The target is a longitudinal speed of sound of 10.60 km/s for AlN (wurtzite), within 0.01 km/s, and the setting to find is the strain along [11-20] under uniaxial stress. The runs used PBEsol in Quantum ESPRESSO 7.5. The available settings for runs are -2.25, -1.5, -0.75 and 0 %, and no others.

Run one, at 0 %: 10.54 km/s. With the first run at the limit of the range giving a value that was too low, every remaining setting lies on one side of it. Next in line was -0.75 %, which gave 10.57 km/s. Drawing a straight line through the last two results puts the target near -1.50 %. I ran the nearest setting, -1.5 %, and got 10.60 km/s. This meets the target of 10.60 km/s within the tolerance, and the search stops after three runs.

Here are the runs, in the order in which they were made:

| strain (%) | longitudinal speed of sound (km/s) |
|---|---|
| 0 | 10.54 |
| -0.75 | 10.57 |
| -1.5 | 10.60 |